# GaAuGeSe4 (I-4): minimum direct gap against shear strain between [001] and [100]

This run series determines the shear strain between [001] and [100] at which the minimum direct gap of GaAuGeSe4 (I-4) reaches 0.48 eV, within 0.01 eV. Each run is a PBE calculation in CP2K 2026.2. Calculations are restricted to the settings 0, +2.25, +4.5 and +6.75 %.

The first run is at 0 %. It gives 0.50 eV. With +4.5 %, the second run gives 0.44 eV. It is chosen because the first run, made at the end of the range, gave a value that is too high. Only one side of the range was left to search.

The last two results define a straight line. This line meets the target at about +1.5 %. The next run uses the nearest setting, +2.25 %, and gives 0.48 eV. The target of 0.48 eV is reached within the tolerance. The search stops after three runs.